The goal is a volume per atom of 18.529 Å³ for GaBSbP (P3m1), within 0.030 Å³. We look for the strain along [0001] under uniaxial stress that gives it. The runs use PBEsol in Quantum ESPRESSO. Nothing between the listed points is computed. The available settings are -4.5, -3, -1.5 and 0 %.

The search begins at 0 %, which gives 18.931 Å³. Right now we are too high. From physics, stretching a crystal usually gives it more volume. So the next run should use -1.5 %. That run gives 18.719 Å³. Draw a straight line through the last two runs. It hits the target at about -2.8 %. The nearest setting we can use is -3 %, and it gives 18.522 Å³. That is close enough to the target. The search took three runs.